**Reaching a wanted density in LaLuAl2O6 (R32) by adjusting the biaxial strain in the (0001) plane**

Using PBE in VASP, we search for the biaxial strain in the (0001) plane at which the density of LaLuAl2O6 (R32) equals 7.072 g/cm³ to within 0.030 g/cm³. The calculations, however, can be carried out only at -2.4, -1.2, 0, +1.2 and +2.4 %, so any answer has to come from among these settings.

The search opens with a run at -1.2 %, which gives 7.315 g/cm³. We know that stretching a crystal usually lowers its density. With the current value too high, this points us toward 0 %, and the run there gives 7.184 g/cm³. If we draw a straight line through the last two results, it meets the target at roughly +1.0 %. We therefore run at +1.2 %, the closest setting available, and obtain 7.054 g/cm³. At +1.2 % we have 7.054 g/cm³, close enough to 7.072 g/cm³, and the search is complete after three runs.